Finding the biaxial strain in the (100) plane at which FeCo (Amm2) reaches a target density

Using VASP with PBEsol, the search determines the biaxial strain in the (100) plane at which the density of FeCo (Amm2) equals 8.61 g/cm³, within a tolerance of 0.03 g/cm³. No runs can be made between the listed settings, which are -2.4, -1.2, 0, +1.2 and +2.4 %.

A first calculation at -1.2 % yields 8.89 g/cm³. It is known that stretching a crystal usually lowers its density. With the value so far too high, the workflow continues on the side this indicates and calculates 0 %, which yields 8.75 g/cm³.

The linear estimate from the last two runs is about +1.2 %. Taking the nearest available setting, +1.2 %, the calculation gives 8.63 g/cm³. This meets the target of 8.61 g/cm³: at +1.2 % the value is 8.63 g/cm³, after three runs in total.